Which of 12 crystals that contain magnesium has a formation energy of −2.138 eV/atom, within 0.100 eV/atom? Runs with PBE+U in VASP test one candidate at a time.

Known mean atomic mass of the candidates:

```
candidate,mean atomic mass (u)
MgZnFe10O16 (Cm),32.3
Sr2Gd2Mg9Au7 (P-4m2),104.4
Eu2MgSi2O7 (P-42_1m),41.4
MgFeAs2O7 (C2),31.1
Mg2AlCoO5 (Ima2),23.8
MgNi7O8 (P4/mmm),35.2
GdMgGe2 (I4_1/amd),81.7
SrMgFeF6 (P-31c),31.3
MgNi2O3 (Immm),31.6
Mg3MnNi3O8 (R-3m),28.8
MgCoAgF6 (P-31c),33.9
MgCo2O4 (spinel),29.5
```

Among crystals that contain magnesium, a higher mean atomic mass mostly goes with a higher formation energy, according to earlier results. We use this to choose the next candidate.

The first candidate, MgNi2O3, gives −1.863 eV/atom. Above the target. Next candidate: Mg2AlCoO5, with a lower mean atomic mass of 23.8 u. Result: −2.573 eV/atom. A straight line through the last two results puts the target at a mean atomic mass of about 28.6 u. Closest among those left is Mg3MnNi3O8 (28.8 u), which gives −2.129 eV/atom. It meets the target of −2.138 eV/atom within the tolerance. The search stops after three runs.